Progress report: biaxial strain in the (010) plane and the volume per atom of FeIr2MoB2 (Pmn2_1)

I am looking for the biaxial strain in the (010) plane at which the volume per atom of FeIr2MoB2 (Pmn2_1) comes to 11.41 Å³ (within 0.02 Å³), using PBEsol in GPAW. My runs are restricted to -2, -1, 0, +1 and +2 %.

At −2 % I get 11.12 Å³. The value so far was too low. Since stretching a crystal usually gives it more volume, I moved to −1 %, on the side this points to, and obtained 11.19 Å³. Drawing a straight line through the last two results, I estimate the target at roughly +2.1 %. I ran the closest available setting, +2 %, and got 11.42 Å³. This meets the target within the tolerance, so I concluded the search after three runs.